The search covers 9 films with (11-20) faces that contain carbon, and ends when a candidate with a surface energy of 0.5 J/m², within 0.1 J/m², is found. Each PBEsol calculation is done in VASP 6.6.1.

Each candidate's mean nearest-neighbour distance is already known from earlier work and is given in the table below.

```
candidate,crystal structure,film,mean nearest-neighbour distance (Å)
Si3SnC4(11-20),P3m1,6.4 Å,1.847
TaNbC2(11-20),P-6m2,4.5 Å,2.096
HfTaC2(11-20),R-3m,8.0 Å,2.161
Al4C3(11-20),R-3m,5.0 Å,1.954
ZrWC2(11-20),P-6m2,9.1 Å,2.127
V2AlC(11-20),P6_3/mmc,5.8 Å,2.116
SiPbC2(11-20),R3m,6.8 Å,1.837
LiMoC2(11-20),R-3m,4.6 Å,2.029
HfTaCN(11-20),R3m,4.7 Å,2.150
```

In earlier results for films with (11-20) faces that contain carbon, those with a larger mean nearest-neighbour distance have mostly had a higher surface energy. This trend, which holds for films with (11-20) faces that contain carbon, is used to guide the choice.

1. The first calculation, for Si3SnC4(11-20), gives a surface energy of 2.2 J/m².
2. This is too high, so a crystal with a smaller mean nearest-neighbour distance is tried next: SiPbC2(11-20), whose mean nearest-neighbour distance is 1.837 Å. It gives 0.5 J/m².

The search is complete after two runs, as this is the crystal sought.